# Which of the crystals that contain cadmium has the wanted formation energy

The aim is to find, among 14 crystals that contain cadmium, one with a formation energy of -1.93 eV/atom (tolerance 0.06 eV/atom). Each candidate is calculated in turn with MACE-MPA-0 in MACE. Known volumes per atom from earlier calculations, per candidate:

```
candidate	volume per atom (Å³)
MgCd3O4 (Amm2)	16.48
CdSnSb2 (I-42d)	35.90
Cd2CuAuSi2 (F222)	17.85
CdBiS2I (C2/m)	28.41
Mn3CdSe4 (P3m1)	27.51
CdCu2SnO4 (P4mm)	15.42
Cd3Se2S (P-3m1)	22.72
Mg6CdS7 (R-3m)	18.21
MgCdGe2O6 (R3)	10.90
Mg2ZnCdSe4 (Pm)	27.07
CdCuPb2O4 (P4/mmm)	17.03
ZnCdHg2S4 (Cm)	25.00
InCd2AgSe4 (Cm)	29.77
MnCdTe2 (Pmn2_1)	34.99
```

In crystals that contain cadmium, the volume per atom and formation energy have mostly moved together in earlier results: a larger volume per atom, a higher formation energy. That is used to pick the next candidate.

1. Starting with Mn3CdSe4, the formation energy comes out as -0.47 eV/atom.
2. Since the value is too high, a smaller volume per atom is needed. MgCdGe2O6, with 10.90 Å³, gives -1.92 eV/atom.

That is close enough to -1.93 eV/atom to be within the tolerance, so this crystal is the one sought.